# Which biaxial strain in the (001) plane gives ZnSe (zinc blende) the band gap I want

To find the biaxial strain in the (001) plane at which the band gap of ZnSe (zinc blende) comes to 1.068 eV, give or take 0.004 eV, I did a series of PBE runs in Quantum ESPRESSO. I have -1, -0.5, 0, +0.5 and +1 % to choose from when setting up runs, and nothing in between.

At -0.5 % the result is 1.153 eV. Since the result is too high and I could not yet tell which way to move, I tried -1 %: 1.156 eV. I reversed direction and ran 0 %, which gives 1.150 eV. That step went the right way but not far enough, so I went further, to +0.5 %. It gives 1.108 eV. The linear estimate from the last two points is about +0.98 %. I ran the closest available setting, +1 %, and got 1.067 eV. This meets the target of 1.068 eV within the tolerance, and I stopped after five runs.